Target: shear modulus of Pd (fcc) equal to 55.3 GPa within 0.5 GPa, varying pressure. Method PBEsol, code VASP. The setting can only take the values 0, 2, 4, 6 and 8 GPa.

The initial calculation at 0 GPa gives 53.1 GPa.
Result of the first run is too low, and it was taken at the outermost setting. The search therefore continues on the only side left, with 2 GPa, giving 55.5 GPa.
This meets the target within the tolerance. Total: two runs.